## Matching a prescribed volume per atom within a set of crystals of space group P6/mmm

Which of 15 crystals of space group P6/mmm has a volume per atom of 15.88 Å³, within 0.50 Å³? We calculate volume per atom for one candidate at a time, at the PBE level with VASP 6.6.1.

For every candidate, mean atomic mass is known in advance:

```
candidate  mean atomic mass (u)
Zn2SiN2                    37.4
Mg2Be                      19.2
CaO3                       22.0
Sm2RhB2                    85.0
CaSi3N2                    25.4
Ti2C5                      22.3
Si3As2                     46.8
Si2Sn3                     82.5
Sc2GaN3                    33.6
Li2Ta                      64.9
HfN                        96.2
Sn5P2S2                    80.0
Mg2Co                      35.8
AlB2P3                     23.6
ZnC4                       22.7
```

For crystals of space group P6/mmm, earlier results show that a higher mean atomic mass mostly goes with a larger volume per atom. This trend guides the choice of the next candidate. For Sn5P2S2, the first candidate, the calculated volume per atom is 23.62 Å³. A lower mean atomic mass is needed, and Mg2Co (35.8 u) is calculated next, returning 16.04 Å³. This crystal is the one sought, and the search ends after two runs.